# Target density: candidates from crystals of space group R-3m that contain nitrogen

Which of these 14 crystals of space group R-3m that contain nitrogen comes to a density of 7.17 g/cm³ within 0.20 g/cm³? Candidates are taken one at a time, with PET-OMat-S calculations in UPET 0.3.1.

Below, for each candidate, is its mean atomic mass, which is known beforehand.

<table>
<tr><th>candidate</th><th>mean atomic mass (u)</th></tr>
<tr><td>Mg2NCl</td><td>25</td></tr>
<tr><td>GeSnN2</td><td>55</td></tr>
<tr><td>ZrNb6N7</td><td>53</td></tr>
<tr><td>Ga4InN5</td><td>46</td></tr>
<tr><td>Zr2Ta3N5</td><td>80</td></tr>
<tr><td>Zr2V3N5</td><td>41</td></tr>
<tr><td>Ga2TeN</td><td>70</td></tr>
<tr><td>Ti6NbN7</td><td>34</td></tr>
<tr><td>LiTaN2</td><td>54</td></tr>
<tr><td>Zr3TiN4</td><td>47</td></tr>
<tr><td>Ti4NbN5</td><td>35</td></tr>
<tr><td>Hf3Mo2N5</td><td>80</td></tr>
<tr><td>Zr2Nb3N5</td><td>53</td></tr>
<tr><td>ZrHf5N8</td><td>78</td></tr>
</table>

For crystals of space group R-3m that contain nitrogen, earlier data show a higher density mostly accompanying a higher mean atomic mass. That trend informs which candidate comes next.

Starting with ZrHf5N8: 9.73 g/cm³. That is too high, so a crystal with a lower mean atomic mass is next: GeSnN2, whose mean atomic mass is 55 u. It gives 7.21 g/cm³. This is the crystal we were looking for, so the search stops here.